# A search over biaxial strain in the (100) plane for a chosen density of Si2Ge2Sn (Cm)

The aim was to find the biaxial strain in the (100) plane at which the density of Si2Ge2Sn (Cm) reached 4.560 g/cm³, within 0.008 g/cm³. This was done with MACE-MPA-0 calculations in MACE. The calculations were restricted to the settings -3, -2, -1 and 0 %, and no other values were accessible.

At 0 %, the first run gave 4.407 g/cm³. At this stage the result was too low. It is known that stretching a crystal usually lowers its density, so the search moved to −1 %. There the value was 4.458 g/cm³. Drawing a straight line through the last two results placed the target near −3.0 %. The closest setting available was −3 %, and it gave 4.559 g/cm³. The search was therefore finished, having reached 4.560 g/cm³ within the tolerance.